## Finding the share of Hf replaced by Y that gives Hf4C3N (Pm-3m) a chosen lattice parameter a

In this part I wanted to find out at which share of Hf replaced by Y the lattice parameter a of Hf4C3N (Pm-3m) reaches 4.661 Å, within 0.004 Å. To answer this I ran calculations with PBEsol in VASP 6.6.1. My calculations are limited to the settings 0, 6.25, 12.5 and 25 %.

For a starting point I chose 6.25 %. This gave 4.599 Å. Since the result was too low and a single run did not show the direction, I ran a second calculation at 0 %, which gave 4.577 Å. A linear estimate from the last two runs put the target at about 23.9 %. I could not use that value exactly, so I ran 25 % instead and obtained 4.662 Å. At 25 % I got 4.662 Å, which meets the target, so the search ended here after three runs.

I have collected every run in the following table, keeping the order in which they were done.

```
share replaced (%)  a (Å)
6.25                4.599
0                   4.577
25                  4.662
```